The aim was a minimum direct gap of 1.254 eV for KInSe2 (I-42d), with a tolerance of 0.010 eV, reached by varying the biaxial strain in the (001) plane. All runs were done in VASP 6.6.1 at the PBE level. Runs were available for -2, -1, 0, +1 and +2 %, and only for these.

Starting at 0 %, the calculation returned 1.401 eV. Too high so far. The direction could not be told from one run, so a run at -2 % was added, which gave 1.531 eV. From the last two runs, a linear estimate placed the target near +2.3 %. Since +2 % was the closest available setting, it was used, giving 1.260 eV. This was within the tolerance, and the search ended after three runs.